**A target surface energy among films with (110) faces that contain fluorine**

Which of 9 films with (110) faces that contain fluorine has a surface energy of 0.62 J/m², within 0.01 J/m²? We compute the surface energy one candidate at a time with PBE in GPAW.

Each candidate's mean nearest-neighbour distance, from earlier calculations:

```
candidate       crystal structure    film  mean nearest-neighbour distance (Å)
ZnF2(110)                  rutile  10.2 Å                                2.014
PtF4(110)                    Fdd2  10.1 Å                                1.924
Cs2GeF6(110)                Fm-3m   6.5 Å                                2.114
Cs2ScInF6(110)              Fm-3m   6.7 Å                                2.256
KNaGeF6(110)                F-43m   8.8 Å                                1.976
CsRbClF(110)                 P4mm   6.3 Å                                2.825
Na2ClF(110)                P4/mmm   5.3 Å                                2.436
Pb2ClOF(110)                 Cmme  10.6 Å                                2.406
K2SiF6(110)                 Fm-3m   5.8 Å                                1.951
```

For films with (110) faces that contain fluorine, earlier results mostly pair a larger mean nearest-neighbour distance with a lower surface energy, and this guides the search. For Cs2GeF6(110), the first candidate, the result is 0.13 J/m². Too low. Next is PtF4(110), with the smaller mean nearest-neighbour distance of 1.924 Å, giving 0.62 J/m². The target, 0.62 J/m², is met within tolerance, so the search ends with this crystal after two runs.